You wanted to know what biaxial strain in the (001) plane brings the minimum direct gap of VAsO5 (P-1) to 1.18 eV, give or take 0.01 eV. I ran vdW-DF2 calculations in SIESTA to find out. Bear in mind that the only settings available for runs are 0, +1, +2 and +3 %.

I started at 0 %, which gave 1.31 eV.

The first run used a setting at one end of the range, and its result was too high. That leaves only the settings on one side, so I tried +1 % next, which gave 1.28 eV.

The change was in the right direction, only too small. The next run, further on at +2 %, gave 1.23 eV.

A straight line through the last two runs reaches the target at about +3.0 %. The nearest available setting is +3 %, which gave 1.19 eV.

That falls within the tolerance, so no further runs were needed.